We want the pressure that brings the lattice parameter a of ZrNb2Ru2N5 (Imm2) to 3.1904 Å, give or take 0.0020 Å. Calculations with MACE-MPA-0, run in MACE, are used to find it. Only 0, 5, 10 and 15 GPa are on offer as run settings.

The first run, at 0 GPa, gives 3.2076 Å. 5 GPa was chosen next because pressure usually shortens the lattice parameters and the last value was too high. It comes out at 3.1901 Å.

This meets the target of 3.1904 Å to within the tolerance, and the search ends. An interpolation between the runs suggests that 3.1904 Å itself would come at roughly 4.91 GPa.